The aim is to find the pressure at which the volume per atom of LuYAl2O6 (R32) equals 9.85 Å³ to within 0.01 Å³. Calculations were performed with r2SCAN in VASP. Calculations are available only at 0, 1.5, 3 and 6 GPa.

At 0 GPa, the first calculation yields 9.99 Å³.

Because pressure lowers the volume per atom and the present value is too high, setting 1.5 GPa was taken next. It gave 9.92 Å³.

Drawing a straight line through the last two points places the target at about 3.0 GPa. The run at 3 GPa, the nearest available setting, gives 9.85 Å³.

With this result inside the tolerance, the search is complete. It required three runs.